The task: find the biaxial strain in its plane at which CrGeTe3 (single layer) has a mean nearest-neighbour distance of 2.5740 Å, to within 0.0010 Å. We compute with PBEsol in VASP 6.6.1. Runs are possible at -1.2, 0, +1.2 and +2.4 %, and at no other setting.

At 0 %, the first calculation yields 2.5838 Å. We know that stretching a crystal usually moves its atoms apart. With the current value too high, this points to -1.2 %, which yields 2.5744 Å. This matches the target 2.5740 Å within the tolerance, so no further run is needed. The search uses two runs.